# Setting the strain along [100] under uniaxial stress to reach a chosen density in SrCaRu2O6 (I-42m)

For SrCaRu2O6 (I-42m), we search for the strain along [100] under uniaxial stress that brings the density to 5.835 g/cm³. A result within 0.006 g/cm³ counts as a match. The method is PBE, and the program is VASP. The runs are limited to -3, -1.5, 0, +1.5 and +3 %.

We begin with a run at 0 %. It gives 5.854 g/cm³.

The result was too high, so the setting had to change. From physics, stretching a crystal usually lowers its density. This points to +3 %, which gave 5.791 g/cm³.

The last two runs give a linear estimate of about +0.9 %. The nearest available setting is +1.5 %. It gives 5.822 g/cm³.

Between 0 % and +1.5 % there is no other setting. The target of 5.835 g/cm³ lies between their results, but neither is within the tolerance. The closest is +1.5 %, with 5.822 g/cm³. A linear estimate gives about +0.9 %.

The table below lists all runs in the order they were made.

\begin{tabular}{lr}
\hline
strain (\%) & density (g/cm³) \\
\hline
0 & 5.854 \\
3 & 5.791 \\
1.5 & 5.822 \\
\hline
\end{tabular}